Among 8 crystals of space group P3m1, we want one with a band gap of 3.28 eV, accepting a deviation of up to 0.08 eV. The candidates are run one by one with RPBE in Quantum ESPRESSO 7.5. Before these calculations, the structures had already been relaxed with PBE. The mean atomic mass is already known for each candidate and is listed in the table below.

| candidate | mean atomic mass (u) |
|---|---|
| AlGa2N3 | 34.74 |
| HfTiCrN3 | 53.40 |
| AlGaBN3 | 24.92 |
| AlGa2Sb3 | 88.62 |
| AlGa2P3 | 43.23 |
| AlGa2As3 | 65.20 |
| GaInBN3 | 39.56 |
| Mg2PCl | 28.76 |

A useful guide comes from earlier results for crystals of space group P3m1: where the mean atomic mass is higher, the band gap is mostly smaller. We started with GaInBN3, which gives 0.83 eV. This falls short of the target. A candidate with a lower mean atomic mass is needed, and AlGaBN3, with a mean atomic mass of 24.92 u, gives 3.27 eV. That matches the target of 3.28 eV within the tolerance, and the search ends after two runs.